**Screening crystals that contain iridium for a target formation energy**

Among 9 crystals that contain iridium, one with a formation energy of -0.7613 eV/atom, within 0.0300 eV/atom, was sought. Candidates were calculated one after another with PBEsol, using VASP.

The following table lists the mean nearest-neighbour distance of every candidate, as obtained in earlier calculations.

```
candidate          structure  mean nearest-neighbour distance (Å)
SrIrO3      cubic perovskite                                2.140
IrMoSi          half-Heusler                                2.514
Al2Cd4CuIr               R3m                                2.633
TaCoIrRu                Pmmm                                2.664
TiAl2Ir                I-4m2                                2.735
Al3CoNiIr               P4mm                                2.490
Ir2W             cubic Laves                                2.674
CaZrIr6Si4            P6/mmm                                2.530
NiIrRu2                P-6m2                                2.570
```

For crystals that contain iridium, earlier results indicated that the formation energy was mostly higher where the mean nearest-neighbour distance was larger. This rule guided the search.

SrIrO3 was calculated first. Its formation energy was -1.5768 eV/atom. Too low. The search moved to a larger mean nearest-neighbour distance and chose Al3CoNiIr, at 2.490 Å, which gave -0.7407 eV/atom. This was the crystal sought, and the search ended after two runs.